### Searching crystals that contain oxygen for a wanted effective electron mass

Using PBEsol in SIESTA 5.4.2, we calculate the effective electron mass of 12 crystals that contain oxygen, one at a time, until we find one at 0.56 mₑ within 0.09 mₑ. The structures used here come from an earlier relaxation with LDA.

For each candidate, the band gap is already known from earlier calculations. The values are collected in the following table.

\begin{tabular}{lr}
\hline
candidate & band gap (eV) \\
\hline
Ba3W2O9 (R-3c) & 3.382 \\
SrTiSnPbO6 (I-4) & 2.735 \\
Sc2GaPO7 (Cm) & 4.587 \\
LaLu2YO6 (P-3m1) & 3.166 \\
ZrHf3O8 (Pmm2) & 4.322 \\
ScIn3O6 (R3) & 2.255 \\
SiGeSn2O8 (I-4) & 1.767 \\
Ba2SrCaTi4O12 (I4/mmm) & 1.824 \\
LaYAl2O6 (P-3m1) & 3.561 \\
YTaSi2O8 (I-4m2) & 3.440 \\
LaYSc2O6 (Cm) & 3.178 \\
HfGeSn2O8 (Cmm2) & 1.842 \\
\hline
\end{tabular}

For crystals that contain oxygen, earlier results point to a simple trend: the band gap and the effective electron mass tend to rise together, so a larger band gap mostly means a larger effective electron mass. That trend guides our choice. First up is HfGeSn2O8. Its effective electron mass is 0.28 mₑ. That is too low, so next we take a crystal with a larger band gap: ScIn3O6, whose band gap is 2.255 eV. It gives 0.27 mₑ. With ScIn3O6 we ended up further from the target, contrary to the rule of thumb. Clearly band gap does not decide everything, and we continue. We are too low, which points to a crystal with a larger band gap. With 2.735 eV, SrTiSnPbO6 fits, and it gives 0.56 mₑ. This is the crystal that meets the target, found after three runs.